**Adjusting pressure to reach a target density for Al4Ga2Sb3N3 (P3m1)**

We sought the pressure at which the density of Al4Ga2Sb3N3 (P3m1) reaches 5.21 g/cm³, within 0.01 g/cm³, using r2SCAN+rVV10 calculations in the unnamed code. Runs are available at 0, 0.5, 1, 1.5 and 2 GPa and at no other settings.

Starting at 0 GPa, we obtain 5.17 g/cm³. Because pressure raises the density, a result that is too low points towards 0.5 GPa. The calculation at that setting gives 5.21 g/cm³. As this falls within the tolerance, the search stops, having taken two runs in total.